## A scan over the biaxial strain in the (0001) plane to reach a wanted volume per atom for Nb3CoAgMo3 (R3)

Using VASP with PBE, we search for the biaxial strain in the (0001) plane at which Nb3CoAgMo3 (R3) has a volume per atom of 16.30 Å³, to within 0.01 Å³. Runs can be done at -0.75, 0, +0.75 and +1.5 %, but not at any setting in between or beyond.

A first calculation at 0 % yields 16.21 Å³. The value we have is too low, and we know that stretching a crystal usually gives it more volume. That points us to +1.5 %. This run gives 16.40 Å³. A straight line through the last two runs reaches the target at about +0.71 %. The nearest available setting is +0.75 %, which gives 16.30 Å³. This lies within the tolerance, and we stop here after three runs.